Among 11 crystals that contain selenium, the one with a longitudinal speed of sound of 4.74 km/s is to be found, to within 0.09 km/s. The candidates are calculated one at a time in GPAW with LDA.

The following table lists the mean atomic mass of each candidate, which is already known.

```
candidate     structure  mean atomic mass (u)
Cd2TeSe            P3m1                107.85
K2Li2SeS           Imma                 33.85
NaAuSe         P6_3/mmc                 99.64
ZnHgSeS            P3m1                 94.25
HgSe          rock salt                139.78
Cu3PSe4           P-43m                 67.19
CsLiSe           P4/nmm                 72.94
Li2Se      antifluorite                 30.95
CaMgSe2          P4/mmm                 55.58
MgHgSe2           P-4m2                 95.71
TiSiSe           P4/nmm                 51.64
```

Earlier results for crystals that contain selenium show that those with a higher mean atomic mass mostly have a lower longitudinal speed of sound. This is used to guide the choice of the next candidate. A value of 5.02 km/s is obtained for Li2Se, the first candidate. A higher mean atomic mass should bring the value down, so K2Li2SeS is chosen, with 33.85 u. Its result is 4.68 km/s. This crystal is therefore the one that was looked for, and the search is complete.